### Searching crystals that contain titanium for a target formation energy

This search asks which of 12 crystals that contain titanium has a formation energy of −0.70 eV/atom, within 0.09 eV/atom. We calculate the formation energy with PBEsol in Quantum ESPRESSO 7.5, one candidate at a time. The table below shows the mean nearest-neighbour distance of each candidate, as found in earlier calculations.

\begin{tabular}{lrr}
\hline
candidate & structure & mean nearest-neighbour distance (Å) \\
\hline
Ti2MoN3 & I4/mmm & 2.10 \\
TiWSi2Ge2 & F222 & 2.55 \\
ZrTiSi2Ge2 & F222 & 2.63 \\
TiNbO4 & R-3m & 2.10 \\
ScTi3C4 & Cmmm & 2.16 \\
TiNi4PbO8 & F-43m & 1.95 \\
TiTaAlC & P-6m2 & 2.30 \\
TiWN2 & R-3m & 2.11 \\
Hf3Ti3Al2Pt & Amm2 & 2.73 \\
HfTi2GeO8 & Pm & 1.84 \\
Mg3TiB8 & P6/mmm & 1.99 \\
HfTiS4 & P2\_1/m & 2.47 \\
\hline
\end{tabular}

Among crystals that contain titanium, a larger mean nearest-neighbour distance mostly goes with a higher formation energy, according to earlier results. The search uses this to pick candidates.

TiWSi2Ge2 comes first and gives a formation energy of −0.35 eV/atom.

Since the value is too high, we move to a smaller mean nearest-neighbour distance and calculate TiTaAlC (2.30 Å), which yields −0.72 eV/atom.

That matches the target of −0.70 eV/atom within the tolerance, and the search ends after two runs.